We set out to find which biaxial strain in the (110) plane gives Zn4Si3GeN8 (P-4) a volume per atom of 10.15 Å³, within 0.02 Å³, by calculating with LDA in VASP. Any answer has to come from a short list, since runs are available at -0.8, 0, +0.8 and +1.6 % and nowhere in between.

A first calculation at 0 % comes out at 10.26 Å³. At this point the value is too high. It is well established that stretching a crystal usually gives it more volume, so −0.8 % is the sensible next step. It gives 10.14 Å³. That is within the tolerance, so the search stops here.